Among 14 crystals of space group Pc, the task is to identify a crystal whose formation energy equals -2.54 eV/atom within 0.04 eV/atom. Each candidate in turn is calculated with PBE+U in VASP. The mean atomic mass of every candidate is already known and is listed in the following table.

```
candidate,mean atomic mass (u)
Li2AlFeO4,20
LiFe2OF5,26
FeNiO2F2,31
Fe3NiO6,32
Cs6TiCrO7,67
MnAg2GeO4,51
Na6TiCrO7,23
TaCr3O8,39
Na2VNi3O8,29
NaCoGe3O8,33
MnAgSi3O8,29
NiAg2SiO4,46
VAl3O6,23
Mn2FeF10,27
```

For crystals of space group Pc, it is known from earlier results that the mean atomic mass and the formation energy mostly rise together: those with a higher mean atomic mass tend to have a higher formation energy. This served as a guide in choosing. The search begins with Cs6TiCrO7, for which the calculation gives -2.20 eV/atom. The value exceeds the target, and the search therefore moves to a lower mean atomic mass. For MnAg2GeO4, with a mean atomic mass of 51 u, the result is -1.41 eV/atom. The calculation for MnAg2GeO4 departs from the expected trend and moves away from the target. This indicates that other factors besides the mean atomic mass play a part. The search continues with the remaining candidates. Since the result lies above the target, the next candidate should have a lower mean atomic mass. This is Na6TiCrO7, with 23 u, and its calculation gives -2.22 eV/atom. As this is above the target, the next candidate is Li2AlFeO4, whose mean atomic mass of 20 u is lower. Its calculation yields -2.51 eV/atom. Since this lies within the tolerance, the crystal in question is the one sought, and the search stops after four runs.